The minimum direct gap of crystals of space group R3: a screening for a target value

The question is which of 11 crystals of space group R3 has a minimum direct gap of 5.05 eV, to within 0.10 eV. Candidates are calculated one after the other with PBEsol0 in VASP. All calculations start from structures that had been relaxed with PBEsol. The mean atomic mass of each candidate needs no new calculation. It is given in the table below.

| candidate | mean atomic mass (u) |
|---|---|
| ScIn3O6 | 48.54 |
| NaLiNb2O6 | 31.17 |
| LiNb2AgO6 | 39.66 |
| Mg2GeSnO6 | 33.59 |
| ScAl3O6 | 22.19 |
| ScGaIn2O6 | 44.03 |
| Mg2TiGeO6 | 26.51 |
| Mg2HfTiO6 | 37.10 |
| ScAlGa2O6 | 30.74 |
| AlBi3O6 | 74.99 |
| ScGa3O6 | 35.01 |

Earlier results for crystals of space group R3 show that the mean atomic mass and the minimum direct gap mostly move in opposite directions. This trend guides the choice of candidates.

First, LiNb2AgO6 is examined. Its minimum direct gap is 4.22 eV. Since the result is too low, a candidate with a lower mean atomic mass is chosen. NaLiNb2O6 has a mean atomic mass of 31.17 u and gives 5.30 eV. Fitting a straight line through the last two results points to a mean atomic mass of about 33.14 u. Mg2GeSnO6 is the closest candidate left, at 33.59 u, and gives 5.08 eV. This crystal meets the target of 5.05 eV within the tolerance. Three runs were needed in total.